## Search for the thickness of a film with (100) faces that gives W2MoSi6 (C2/m) the wanted density of states near the Fermi level

Using Quantum ESPRESSO with PBEsol, a series of runs for W2MoSi6 (C2/m) was made to locate the thickness of a film with (100) faces that gives a density of states near the Fermi level of 0.54 states/eV per atom to within 0.03 states/eV per atom. At 3.9, 7.8, 11.7 and 15.6 Å, and at no other setting, runs could be performed.

Starting at 11.7 Å, the calculation yields 0.46 states/eV per atom.

With the result too low and no direction yet known, a second calculation at 7.8 Å gives 0.53 states/eV per atom. That is close enough to 0.54 states/eV per atom, and the search concludes after two runs.